The question here is which of 11 crystals of space group Fm-3m has a formation energy of -1.38 eV/atom, to within 0.10 eV/atom. We calculate the formation energy for one candidate at a time with PBEsol in CP2K. We already have the mean atomic mass for all the candidates. It is given in the table below.

| candidate | mean atomic mass (u) |
|---|---|
| Cs2TeCl6 | 67.35 |
| Ca6AuSiN2 | 49.35 |
| Ti6AlSnC2 | 45.69 |
| Rb2SeBr6 | 81.04 |
| Ba2NaClO6 | 42.91 |
| K3Bi | 81.57 |
| SrTi2PbO6 | 48.65 |
| Ca2ZrTiO6 | 31.52 |
| Ca2MgSO6 | 23.25 |
| TaNbCo6 | 78.43 |
| Sr2CaWO6 | 49.52 |

The choice is guided by earlier results for crystals of space group Fm-3m, in which candidates with a higher mean atomic mass mostly have a higher formation energy.

For TaNbCo6, the first candidate, the calculated formation energy is -0.19 eV/atom. This is above the target, so we move to a crystal with a lower mean atomic mass, namely Sr2CaWO6 (49.52 u), which gives -2.88 eV/atom. From a straight line through the last two results, the mean atomic mass we want is about 65.64 u. The nearest remaining candidate is Cs2TeCl6 (67.35 u), giving -1.40 eV/atom. That makes this the crystal we were after, and the search is complete.